# How the shear strain between [001] and [110] controls the band gap of SnS2 (Fd-3m)

The target is a band gap of 1.146 eV for SnS2 (Fd-3m), with a tolerance of 0.007 eV. The setting to be varied is the shear strain between [001] and [110]. All runs use PBEsol in GPAW. Each structure had first been relaxed with a different method, HSE06. The choice of setting is limited. A run can be made at 0, +1.2, +2.4 and +3.6 % only.

The search starts at +3.6 %, which gives 1.087 eV.
The value from the first run is too low. That run used the outermost setting, so nothing lies further in that direction. We therefore turn to +1.2 %, and obtain 1.188 eV.
On a linear estimate, the target lies at about +2.2 %. The nearest setting we can use is +2.4 %. There the value is 1.142 eV.
The result is close enough to 1.146 eV. The search is complete after three runs.

The table below lists all runs described above, in the order in which they were made.

\begin{tabular}{lr}
\hline
strain (\%) & band gap (eV) \\
\hline
3.6 & 1.087 \\
1.2 & 1.188 \\
2.4 & 1.142 \\
\hline
\end{tabular}